Calculations with PBEsol in the unnamed plane-wave code are used to find the biaxial strain in the (001) plane at which the maximum zone-centre phonon frequency without LO shift of Zr2HfTiO8 (I-42m) is 708.72 cm⁻¹, within 2.00 cm⁻¹. Only the settings 0, +0.75, +1.5 and +2.25 % are accessible to the calculations.

A first calculation at 0 % gives 733.38 cm⁻¹. The search began at an extreme of the available settings. The value obtained there was too high, which leaves only settings on one side. Of these, +0.75 % is taken next and gives 723.44 cm⁻¹. The change was in the right direction but insufficient, so the next run is made further on, at +2.25 %. It yields 704.25 cm⁻¹. The target lies between the results at +0.75 % and +2.25 %, so the next run is at +1.5 %, between the two. It gives 713.73 cm⁻¹. The search ends without a suitable setting. Although 708.72 cm⁻¹ lies between the results for the adjacent settings +1.5 % and +2.25 %, both fall outside the tolerance. The nearer result is that for +2.25 %, 704.25 cm⁻¹, and a straight line between the two reaches the target at about +1.90 %.